# Which biaxial strain in the (001) plane gives TiO2 (I4_1/amd) the volume per atom we want?

Using PBEsol in CP2K 2026.2, I look for the biaxial strain in the (001) plane at which the volume per atom of TiO2 (I4_1/amd) equals 11.39 Å³, within 0.01 Å³. I can only run the calculations at -3, -2, -1 and 0 %, so the answer must be picked from these settings.

Starting at -3 %, I obtain 11.27 Å³.

The value so far is too low. Since stretching a crystal usually gives it more volume, I know which side to search on, and I try -2 % next. It gives 11.30 Å³.

The direction is right but the step was not large enough. I continue to 0 % and obtain 11.39 Å³.

At 0 % I get 11.39 Å³, which meets the target of 11.39 Å³. The search took three runs.